We searched for the share of Ba replaced by Sr that brought the lattice parameter c of BaTiO3 (R3m) to 6.95 Å, within 0.01 Å, using PBEsol calculations in CP2K. Calculations were possible only at 0, 33.3, 66.7 and 100 %, so the search was restricted to these settings.

Starting at 100 %, the calculation returned 6.77 Å. The first result, obtained at the end of the available range, was too low. Only one direction was left to search, and 66.7 % was tried next. It gave 6.82 Å.

The change was in the right direction but too small, so we went on to 0 % and obtained 6.95 Å. The value fell within the tolerance around the target of 6.95 Å, which ended the search.